Among 10 crystals that contain aluminium, a crystal with a minimum direct gap of 2.15 eV, within 0.10 eV, was sought. Candidates were calculated one after another using PBE in GPAW. Earlier calculations had already given volume per atom for every candidate. These values are listed below.

```
candidate,structure,volume per atom (Å³)
AlN,NiAs type,8.67
YAlO3,Imma,10.43
AlAuAsCl,R3m,25.93
InAlN2,R-3m,10.70
Al3In2P5,R3m,22.95
AlGa2N3,I-4m2,11.67
Al3InP4,P3m1,22.17
Al5InP6,Cm,21.73
Sc2AlInN4,P4/mmm,11.27
Al2TeO6,P4_2/mnm,9.96
```

The choice was guided by earlier results for crystals that contain aluminium: in most of them, a larger volume per atom came with a smaller minimum direct gap.

The first calculation, for Sc2AlInN4, gave 0.91 eV. To bring the value up toward the target, AlN was taken next for its smaller volume per atom of 8.67 Å³. The result was 4.75 eV. A straight line through the last two results gave about 10.43 Å³ for the volume per atom at the target. The candidate left closest to this was YAlO3, at 10.43 Å³, and it gave 4.43 eV. The value was too high. The search moved to a larger volume per atom with InAlN2 (10.70 Å³), which gave 2.13 eV. This crystal was within the tolerance of the target, and the search ended after four runs.